## Finding the biaxial strain in the (010) plane that gives Si4Sn (Cm) a wanted volume per atom

Here we search for the biaxial strain in the (010) plane that gives Si4Sn (Cm) a volume per atom of 23.896 Å³, within 0.030 Å³, using GFN1-xTB in tblite. Only the settings -1, -0.5, 0, +0.5 and +1 % are available for runs.

A first run at 0 % gives 23.581 Å³.

The value is too low. Since stretching a crystal usually gives it more volume, the next setting to try is +0.5 %, which gives 23.730 Å³.

A linear estimate from the last two runs points to about +1.06 %, so we run at +1 %, the closest setting, and get 23.881 Å³.

This is within the tolerance, so the search stops here.